We look for the biaxial strain in the (010) plane that brings the volume per atom of NbVW2S8 (Pmm2) to 17.799 Å³ (tolerance 0.050 Å³), calculating with PBE+D3(BJ) in the unnamed code. Settings available for runs: -1.6, -0.8, 0, +0.8 and +1.6 %. Intermediate values are not covered.

Starting at 0 %, the result is 17.520 Å³. So far the result is too low. It is known that stretching a crystal usually gives it more volume, so +0.8 % is the next setting to try. It gives 17.773 Å³. This matches the target of 17.799 Å³ within tolerance. The search stops after two runs.